Pressure as a control on the lattice parameter a of AgBr (rock salt)

The task was to find the pressure that brought the lattice parameter a of AgBr (rock salt) to 5.7277 Å, within 0.0100 Å. Calculations were done with r2SCAN in VASP. Only the settings 0, 1.5, 3 and 6 GPa were accessible to the calculations.

The first run, at 0 GPa, gave 5.7829 Å. The result so far was too high. It is known that pressure usually shortens the lattice parameters, so 1.5 GPa was chosen next and gave 5.7250 Å. The value was within the tolerance, which ended the search.